For SrZrNi4P4 (C2/m), the pressure is to be found at which the volume per atom comes to 13.9 Å³, with a tolerance of 0.1 Å³. The runs are done with SevenNet-l3i5 in SevenNet 0.13.0. The runs are restricted to 0, 3, 6 and 9 GPa.

A first run at 0 GPa gives 14.3 Å³. Because pressure lowers the volume per atom, a value that is too high indicates on which side the next setting should lie. The setting 3 GPa was taken and yielded 13.9 Å³. The result lies close enough to the target, and no further runs are needed. In total, two runs were made.